Which of 9 crystals of four elements has a band gap of 0.25 eV, within 0.04 eV? The band gap is calculated for one candidate at a time, with optB88-vdW in SIESTA 5.4.2. All structures come from an earlier relaxation with rVV10.

The mean atomic mass is known for all candidates. It is listed below.

```
candidate,structure,mean atomic mass (u)
Zr3TiSe3S5,P3m1,59.9
ZrWSe3S,P-3m1,90.7
CdCu2SnO4,P4mm,52.8
Ga2B2AsN3,Pmm2,34.8
Re3WTe6Se2,P3m1,138.8
WMo3Te6Se2,P3m1,116.3
Sn4TeSeS2,Pm,93.2
ZrWMo2Te8,Pm,124.0
MgGeSn2O4,Pm,49.8
```

Among crystals of four elements, a higher mean atomic mass mostly goes with a smaller band gap. This follows from earlier results and guides the search. For MgGeSn2O4, the first candidate, the calculated band gap is 1.12 eV. This is too high, so the next candidate has a higher mean atomic mass: ZrWMo2Te8, with 124.0 u. It gives 0.00 eV. By a linear estimate, the target needs a mean atomic mass of about 107.4 u. Among the remaining crystals, WMo3Te6Se2 is closest at 116.3 u. Its result is 0.26 eV. The value fits the target within the tolerance. The search ends after three runs.